LaBN2 (P-1): vary biaxial strain in the (010) plane until the volume per atom is 12.73 Å³ (tolerance 0.05 Å³). Calculated with MACE-MPA-0 using MACE. Runs are available only at -3, -1.5, 0, +1.5 and +3 %.

Initial setting 0 %, result 12.98 Å³. Value so far is too high. Since stretching a crystal usually gives it more volume, the next setting is -1.5 %, which gives 12.75 Å³. -1.5 % gives 12.75 Å³, which meets the target of 12.73 Å³. Two runs in total.